Finding the strain along [11-20] under uniaxial stress that gives AlBPN (P3m1) the wanted phonon-limited electron mobility at 300 K along the stress

This search concerns AlBPN (P3m1). We want the strain along [11-20] under uniaxial stress at which its phonon-limited electron mobility at 300 K along the stress is 294.56 cm²/(V s), within 1.00 cm²/(V s). All runs use PBEsol in Quantum ESPRESSO. For the mobility, the bands were fitted to HSE06 in VASP, and the electron–phonon couplings come from a GGA in Quantum ESPRESSO. The available settings are -1, -0.5, 0, +0.5 and +1 %. No other values can be used.

First we calculate at 0 %. This gives 285.26 cm²/(V s).
The value is too low. We do not yet know the direction. A second run at −1 % gives 294.75 cm²/(V s).
That meets the target of 294.56 cm²/(V s). No more runs are needed.